## Locating a crystal with a chosen minimum direct gap among crystals that contain indium

Among 12 crystals that contain indium, we seek one whose minimum direct gap equals 1.58 eV within 0.05 eV. The minimum direct gap is computed with PBEsol in Quantum ESPRESSO 7.5, for a single candidate per run. We begin from values obtained in earlier calculations. The formation energy of each candidate is shown below.

| candidate | structure | formation energy (eV/atom) |
|---|---|---|
| InAu7O4 | C2/m | 0.0343 |
| ScAl2InN4 | P2/m | -1.0813 |
| Sc4AlInN6 | Pm | -1.5266 |
| ZnIn2Te4 | I-4 | -0.3161 |
| La2AlInO6 | R-3 | -2.9614 |
| Al2In4AsP5 | Pmm2 | -0.3067 |
| Sc4GaInN6 | Cm | -1.3621 |
| Al2GaInSe6 | R3 | -0.6099 |
| Al6InSb5As2 | Imm2 | -0.1685 |
| InAsO4 | I4_1/a | -1.4230 |
| Ga2InAsP2 | Cm | -0.3059 |
| YAlIn2N4 | I-4 | -0.7246 |

Earlier results for crystals that contain indium show that those with a higher formation energy mostly have a smaller minimum direct gap. This guides the choice of the next candidate.

1. The first calculation, for ScAl2InN4, gives 1.90 eV.
2. Since we are above the target, we move to a higher formation energy. Al2GaInSe6, at -0.6099 eV/atom, gives 0.33 eV.
3. Joining the two latest results by a straight line, we expect the target near a formation energy of -0.9852 eV/atom. We take YAlIn2N4, whose formation energy of -0.7246 eV/atom is nearest, and obtain 1.57 eV.

Hence this crystal is the one we set out to find, and the search ends.